For MgZn3O4 (Pmm2), the strain along [100] under uniaxial stress giving a volume per atom of 11.874 Å³ within 0.005 Å³ is located with r2SCAN calculations in VASP. Results can be obtained at -1.6, -0.8, 0, +0.8 and +1.6 % and at no intermediate or additional settings.

The first run, at 0 %, gives 11.831 Å³. It is known that stretching a crystal usually gives it more volume. With the current value too low, +1.6 % was therefore chosen next, and 11.872 Å³ was obtained. This is within the tolerance, and the search ends.